Finding the thickness of a film with (010) faces that gives ZrO2 (P2_1/c) a chosen band gap

We want the thickness of a film with (010) faces that brings the band gap of ZrO2 (P2_1/c) to 1.96 eV, to within 0.01 eV. Calculations with PBE in the unnamed code are used to find it. Runs are limited to 5.2, 7.9, 10.5 and 13.1 Å, and no other setting can be chosen.

At 10.5 Å, the first calculation gives 1.99 eV. The value is too high. With only one run we cannot tell the direction, so we try 5.2 Å next and get 2.15 eV. The result moved away from the target. A run on the other side, at 13.1 Å, gives 1.97 eV. The result is within the tolerance, which ends the search.